Out of 13 crystals of space group Imm2, I want one whose band gap comes to 0.44 eV within 0.10 eV. The calculations use optB88-vdW in CP2K 2026.2, and I do them for one candidate at a time. The crystal structures were relaxed beforehand with r2SCAN. I start from the mean atomic mass, which is available for all candidates:

```
candidate    mean atomic mass (u)
Zr2NbCN2                       53
Ti3MoN2                        45
Hf3MoN2                       110
ZrTiSnPbO6                     56
TaWN2                          98
Zn3SeS2                        57
NaLiC2                         13
NaLi2C3                        12
YScInN3                        48
HfTi2MoN2                      66
Mg6Zn2Te7Se                    78
Na5LiC6                        16
ZrNbSnPbO6                     61
```

Earlier results for crystals of space group Imm2 show that those with a higher mean atomic mass mostly have a smaller band gap. This relation guides the choice among the candidates.

For Hf3MoN2, the first candidate, I get 0.00 eV. Below the target, so next comes TaWN2, whose mean atomic mass is lower at 98 u. It gives 0.00 eV. Since the result is below the target, I picked a crystal with a lower mean atomic mass: Mg6Zn2Te7Se, at 78 u. It gives 0.41 eV. This crystal meets the criterion, so I stopped after three runs.